The strain along [100] under uniaxial stress at which the minimum direct gap of AlInSbP (Pmm2) reaches 1.08 eV, within 0.01 eV, is sought here by calculations with GLLB-SC in GPAW. The crystal structures had previously been relaxed with PBEsol. The settings considered here are restricted to 0, +0.75, +1.5 and +2.25 %.

The first run, at 0 %, yields 0.82 eV. The first calculation used the setting at one end of the range and gave a value below the target. The search was accordingly restricted to the remaining side, where +1.5 % yielded 1.00 eV. A linear estimate from the last two runs places the target near +2.17 %. The closest setting available is +2.25 %, and it yields 1.08 eV. With this value, the target of 1.08 eV is met within the tolerance, so the search was ended after three runs.